I searched for the share of P replaced by Sb that gives GaIn4P5 (Imm2) a lattice parameter a of 4.27 Å, accepting a deviation of 0.02 Å. All runs used PBEsol with VASP 6.6.1. Runs are possible at 0, 40, 60, 80 and 100 % and at no other settings.

At 60 %, the calculation gives 4.37 Å.

That is too high, and a single run does not show which way to go, so the next run was at 0 %. It gave 4.09 Å.

Linearly, the target would be reached at about 39 %. The nearest setting available is 40 %, and it yields 4.26 Å.

This lies within the tolerance, so the search ends here.